**Reaching a target volume per atom in TaO2F (P4_2/mmc) by adjusting the biaxial strain in the (001) plane**

We seek the biaxial strain in the (001) plane at which TaO2F (P4_2/mmc) has a volume per atom of 14.428 Å³, to within 0.080 Å³. The answer comes from PBE calculations run in CP2K. Runs can be carried out at -3, -1.5, 0, +1.5 and +3 %, and at no other setting.

At -1.5 %, the first calculation gives 14.595 Å³.

Because stretching a crystal usually gives it more volume, the search can respond to a value that is too high in a definite way. It continues with -3 %. That run gives 14.178 Å³.

No available setting meets the target of 14.428 Å³. The results for -3 % and -1.5 % lie on either side of it. -1.5 % comes closest, at 14.595 Å³. Linear interpolation places the target near -2.1 %.